Finding the biaxial strain in the (001) plane that gives BiSb3Te2Se4 (Pm) a chosen volume per atom

Calculations with PBE+D3(BJ), run in VASP, can tell us at which biaxial strain in the (001) plane the volume per atom of BiSb3Te2Se4 (Pm) comes to 28.1 Å³, within a tolerance of 0.1 Å³. The calculations can only be carried out at a fixed set of settings, namely -3, -1.5, 0, +1.5 and +3 %.

The first run, at −3 %, gives 27.7 Å³. The value so far is too low. Since stretching a crystal usually gives it more volume, the next setting to try is −1.5 %, on the side this points to. It gives 28.1 Å³. The target of 28.1 Å³ has now been reached closely enough, and the search finishes after two runs.